The target is a change in volume per atom of 2.86 %, within 0.20 %, among 11 point defects in crystals that contain magnesium. We evaluate the candidates singly with r2SCAN in GPAW. Each candidate already has a calculated distance to the site's neighbours, shown in the table.

```
candidate,crystal structure,defect,mean distance to neighbours (Å)
MgGa3,P6_3/mmc,"Al-doped, cell of 24 atoms",2.91
Mg2Si,antifluorite,"N-doped, cell of 24 atoms",2.77
KMgF3,cubic perovskite,"Cs-doped, cell of 35 atoms",2.91
MgSnN2,R3m,"S-doped, cell of 28 atoms",2.42
MgZnIn4O8,F-43m,12.5% F,2.33
MgHgTeSe,P3m1,25% Al,2.61
MgZnCd2O4,Pm,"Y-doped, cell of 32 atoms",2.14
MgZn2Se3,P3m1,"Al-doped, cell of 24 atoms",2.46
MgZnSe2,P3m1,16.7% Sb,2.76
Y4MgZnS8,F-43m,12.5% P,2.34
MgCr2O4,I4_1/amd,"Bi-doped, cell of 28 atoms",2.18
```

Earlier results for point defects in crystals that contain magnesium show that those with a larger distance to the site's neighbours mostly have a smaller change in volume per atom. This guides the choice of candidates.

Our first calculation, on Y4MgZnS8 with 12.5% P, returns 0.89 %. The value falls short, so we move to Y-doped MgZnCd2O4, with a smaller distance to the site's neighbours of 2.14 Å. It returns 2.87 %. It is the crystal the search is after, so no further candidate is checked.